# Determination of the strain along [100] under uniaxial stress at which BaSn2PbO6 (P4/mmm) attains a specified minimum direct gap

A value of the strain along [100] under uniaxial stress is sought for which BaSn2PbO6 (P4/mmm) has a minimum direct gap of 1.749 eV, within 0.005 eV. The minimum direct gap is calculated with PBEsol using Quantum ESPRESSO. No settings other than -1, -0.5, 0, +0.5 and +1 % are available for runs.

The initial run is carried out at 0 % and gives 1.803 eV. This is too high. Since one run does not show which direction to take, a second run is made at -0.5 %, giving 1.827 eV. A straight line through the last two runs reaches the target at about +1.12 %. The nearest available setting, +1 %, gives 1.752 eV. The run at +1 % gives 1.752 eV, which satisfies the target. In all, three runs were required.